## Tuning the band gap of WMoTe3S (P3m1) by strain along [1-100] under uniaxial stress

At which strain along [1-100] under uniaxial stress does WMoTe3S (P3m1) have a band gap of 0.43 eV, within 0.01 eV? This is determined with vdW-DF calculations in SIESTA. Geometries come from an earlier relaxation with rVV10. Permitted settings for the runs are -2, -1, 0, +1 and +2 %. Intermediate values are not available.

Run 1 is at 0 %: 0.30 eV. The result falls short of the target. A second run at +2 %, to find the direction, gives 0.18 eV. A linear estimate from the last two runs puts the target at about -2.2 %. The run at -2 %, the closest setting, gives 0.43 eV. With this result inside the tolerance, the search ends. It took three runs.